We seek the thickness of a film with (110) faces at which the surface energy of NbP (I4_1md) comes to 2.148 J/m², within 0.003 J/m². Each run is a calculation with PET-OMat-S in UPET. The available runs are limited to 3.5, 5.9, 8.2 and 10.6 Å.

The search starts at 3.5 Å, where the value is 2.037 J/m². With the first run at the edge of the range and its value too low, one side of the range is closed. The next run is at 8.2 Å. Its value is 2.150 J/m². This meets the target of 2.148 J/m² within the tolerance. The search stops after two runs.